Runs with LDA in GPAW are used to find the biaxial strain in the (001) plane that brings the effective electron mass of NbCu3Se4 (P-43m) to 0.92 mₑ, within 0.01 mₑ. Relaxation of the structures was done separately, with PBEsol. Calculations are available only at -4.5, -3, -1.5 and 0 %.

The first result, at 0 %, is 1.03 mₑ.

At the first setting, which lies at one end of those available, the value is too high. It follows that the next candidate is -3 %. This run gives 0.97 mₑ.

The last two runs, joined by a straight line, point to about -5.5 %. At -4.5 %, the nearest available setting, the value is 0.92 mₑ.

That is close enough to 0.92 mₑ. The search needed three runs in all.

The following table gives every run in the sequence in which it was carried out.

| strain (%) | electron mass (mₑ) |
|---|---|
| 0 | 1.03 |
| -3 | 0.97 |
| -4.5 | 0.92 |